Among 10 crystals that contain nickel, which one has a density of states near the Fermi level of 0.733 states/eV per atom, within 0.020 states/eV per atom? PBE calculations in CP2K are run for one candidate at a time.

Earlier calculations give the mean nearest-neighbour distance of each candidate:

| candidate | structure | mean nearest-neighbour distance (Å) |
|---|---|---|
| CoNiSi2 | Pmc2_1 | 2.2780 |
| Zn4Ni3Pt | R3 | 2.4723 |
| TiCoNiSi6 | I4mm | 2.3542 |
| LaAlNi | P-62m | 2.7939 |
| NiAuSn2 | P-6m2 | 2.6551 |
| NbGaNi2 | P4/mmm | 2.5589 |
| MgNi2Sn | Heusler | 2.7033 |
| NiIrSi2 | Pmm2 | 2.3761 |
| NiPd2MoGe2 | P-4m2 | 2.5231 |
| NiPdSiGe | Pmc2_1 | 2.3919 |

Earlier results for crystals that contain nickel show that a larger mean nearest-neighbour distance mostly goes with a higher density of states near the Fermi level. This guides the choice. The first candidate is NiPdSiGe. Its density of states near the Fermi level is 0.296 states/eV per atom. Below the target. A larger mean nearest-neighbour distance is needed, so MgNi2Sn comes next, with 2.7033 Å. Its result is 0.539 states/eV per atom. The result is below the target. LaAlNi has a larger mean nearest-neighbour distance (2.7939 Å) and is tried next. It gives 0.734 states/eV per atom. This crystal meets the target. Done.